The aim is the pressure at which Co4Ni5Cu3 (Pmm2) has a lattice parameter b of 3.4834 Å, to within 0.0050 Å. Calculations use PBEsol in VASP. Only the settings 0, 5, 10, 15 and 20 GPa are available for calculation, and no values in between can be run.

At 0 GPa, the first calculation gives 3.5084 Å.

It is known that pressure usually shortens the lattice parameters. Because the current value is too high, the next run used 10 GPa and obtained 3.4584 Å.

By a straight line through the last two runs, the target lies at about 5.0 GPa. Taking the nearest setting, 5 GPa, the result is 3.4823 Å.

This is within the tolerance. The search is complete after three runs.